# Locating the biaxial strain in the (0001) plane at which TaNbN2 (P-6) reaches a set volume per atom

Using UPET 0.3.1 with PET-OMat-S, we vary the biaxial strain in the (0001) plane for TaNbN2 (P-6) until its volume per atom comes to 11.615 Å³, within 0.020 Å³. The setting can take the values -2.4, -1.6, -0.8 and 0 %, and runs at intermediate settings are not possible.

At -1.6 %, the first result is 11.356 Å³. Setting -0.8 % is tried next and gives 11.489 Å³. The choice follows from the last result being too low, since stretching a crystal usually gives it more volume.

A linear estimate from the last two runs puts the target near -0.04 %. We run at 0 %, the closest available setting, and obtain 11.624 Å³. That meets the target of 11.615 Å³ within the tolerance. The search ends after three runs.

The runs from this report are summarised below in the order they were made.

```
strain (%),volume per atom (Å³)
-1.6,11.356
-0.8,11.489
0,11.624
```